**Finding the biaxial strain in the (001) plane that gives Si (diamond) a target density**

We want the density of Si (diamond) to come to 2.31 g/cm³, give or take 0.01 g/cm³, and we look for the biaxial strain in the (001) plane that does this. Each run is a PBE calculation in CP2K 2026.2. We can only run the calculation at the following settings: -1, 0, +1 and +2 %.

We begin with 0 %, which gives 2.28 g/cm³. The current value is too low, and since stretching a crystal usually lowers its density, we choose -1 % for the next run. It yields 2.31 g/cm³. That is within the tolerance, and the search ends here.